ZrCuSiAs (P4/nmm): adjusting biaxial strain in the (001) plane to reach a given density

This entry determines, by r2SCAN calculations in VASP, the biaxial strain in the (001) plane at which ZrCuSiAs (P4/nmm) attains a density of 6.749 g/cm³ within 0.010 g/cm³. For this question I am restricted to runs at -2, -1, 0, +1 and +2 %.

I start at 0 % and obtain 6.612 g/cm³. Because stretching a crystal usually lowers its density, a value that is too low tells me which side to search. I choose −2 % and obtain 6.755 g/cm³. This meets the target of 6.749 g/cm³ within the tolerance, so no further run is needed. Exactly 6.749 g/cm³ would, by interpolation between the runs, lie at about −1.92 %.